At which pressure does the lattice parameter a of Mg2Ge (antifluorite) come to 6.2740 Å, to within 0.0030 Å? Calculations with LDA in SIESTA are used to answer this. Calculations are available only at the following settings: 0, 0.5, 1 and 1.5 GPa.

The search begins at 0 GPa, where the result is 6.3271 Å. So far the result is too high. It is known that pressure usually shortens the lattice parameters. The search therefore moves to 1 GPa, which yields 6.2922 Å. The straight line defined by the last two runs meets the target at approximately 1.52 GPa. The next run is therefore made at 1.5 GPa, the nearest available setting, giving 6.2758 Å. This value meets the target of 6.2740 Å within the tolerance, which concludes the search.

The table that follows gathers all of the runs described above, in their original order.

| pressure (GPa) | a (Å) |
|---|---|
| 0 | 6.3271 |
| 1 | 6.2922 |
| 1.5 | 6.2758 |